Calculations with r2SCAN in VASP are used to find the share of In replaced by Ga at which InN (wurtzite) attains a shear modulus of 59 GPa, to within 3 GPa. Calculations are available only at the settings 0, 25, 50, 75 and 100 %.

The opening run is made at 25 % and gives 65 GPa. This value is too high, and a single run does not show which direction to take, so a second run is made at 50 %. It gives 78 GPa. The last step moved in the wrong direction, so the next run is made on the other side, at 0 %. It gives 57 GPa. With the result inside the tolerance, the search is complete after three runs.